Which of the 13 crystals of space group Cm has a bulk modulus of 135.1 GPa, to within 3.0 GPa? The bulk modulus is calculated for one candidate at a time with PET-OMAD-S in UPET 0.3.1.

The candidates and their mean nearest-neighbour distance, as found in earlier calculations, are as follows.

| candidate | mean nearest-neighbour distance (Å) |
|---|---|
| TaW3CN3 | 1.981 |
| Mg2CdHg3S6 | 2.484 |
| Na2MgSnSe3S | 2.547 |
| Hg4TeSe2S | 2.619 |
| Cu2HgPbSeS3 | 2.357 |
| Al4GaSb4As | 2.586 |
| Cu2HgSiTeSeS2 | 2.313 |
| Si4Ge2C | 2.125 |
| Mg5HgSe2S4 | 2.475 |
| Si8SnC3 | 1.939 |
| MgHg3Se2S2 | 2.525 |
| NbSi3Ge2C2 | 2.041 |
| CdHg2S3 | 2.532 |

For crystals of space group Cm, earlier calculations indicate that a lower bulk modulus mostly accompanies a larger mean nearest-neighbour distance. The candidates are ranked accordingly.

The calculation for Si4Ge2C, the first candidate, yields a bulk modulus of 98.1 GPa. Since the value is too low, TaW3CN3 is tried next because of its smaller mean nearest-neighbour distance of 1.981 Å. Its result is 278.5 GPa. A straight line through the last two results puts the target at a mean nearest-neighbour distance of about 2.095 Å. Of the remaining candidates, NbSi3Ge2C2 comes closest (2.041 Å), and it gives 134.8 GPa. With this result inside the tolerance, the crystal sought has been found.